The aim is to find, among 9 crystals that contain gallium, one whose band gap equals 0.73 eV within 0.05 eV. Candidates are calculated one at a time with PBE+D3(BJ), using GPAW.

For each candidate, the mean nearest-neighbour distance from earlier calculations is given below.

```
candidate     structure  mean nearest-neighbour distance (Å)
Li4Ga4Se7S         P3m1                                 2.46
AlGa4InAs6           Cm                                 2.47
GaN             WC type                                 2.17
Ga3As2P            P3m1                                 2.42
AlGa6InAs4P4         P1                                 2.41
Ga7InTe8           P3m1                                 2.60
GaAlN2            P-4m2                                 1.92
Ga2Sb2TeSe4S         Pm                                 2.62
Al2Ga2AsP3           Pm                                 2.38
```

Earlier results for crystals that contain gallium link a larger mean nearest-neighbour distance to a smaller band gap in most cases, and the candidates are chosen accordingly.

For Li4Ga4Se7S, the first candidate, the band gap comes out as 0.00 eV. This is below the target, so a crystal with a smaller mean nearest-neighbour distance is next: Al2Ga2AsP3, with 2.38 Å. It gives 1.30 eV. The linear estimate from the last two results places the target near a mean nearest-neighbour distance of 2.42 Å. The closest remaining candidate is Ga3As2P, at 2.42 Å, which yields 0.73 eV. With a result matching 0.73 eV, this crystal is the one sought, identified after three runs.